The aim of this part of the work was to locate the strain along [110] under uniaxial stress for which the volume per atom of Si (diamond) equals 20.312 Å³ within a tolerance of 0.020 Å³. The calculations were carried out with Tersoff in LAMMPS. Since runs are possible only at 0, +1.5, +3 and +4.5 %, the answer is restricted to these values.

The first calculation, at 0 %, gives 20.035 Å³.

It is known that stretching a crystal usually gives it more volume. As the current result was too low, this pointed to +1.5 % as the next setting, and the run there gave 20.177 Å³.

Drawing a straight line through the last two points suggests that the target is reached at roughly +2.9 %. At the nearest available setting, +3 %, the calculation yields 20.322 Å³.

This value lies within the tolerance, so the search was complete after three runs.